# Finding the biaxial strain in the (100) plane that gives Cd2Hg2Te3S (Pm) the required in-plane stress

To find the biaxial strain in the (100) plane that gives Cd2Hg2Te3S (Pm) an in-plane stress of -0.56 GPa (within 0.09 GPa), we ran a series of PBEsol calculations in VASP. For this question, the choice is limited to -2.4, -1.2, +1.2 and +2.4 %, since those are the only settings at which runs are possible.

The first run, at +1.2 %, gives 0.46 GPa.

At this point the result is too high. It is known that more stretching needs more tensile stress. Following that, the next run uses -1.2 %, and the value there is -0.50 GPa. This falls inside the tolerance, so no further runs are needed. In total the search took two runs.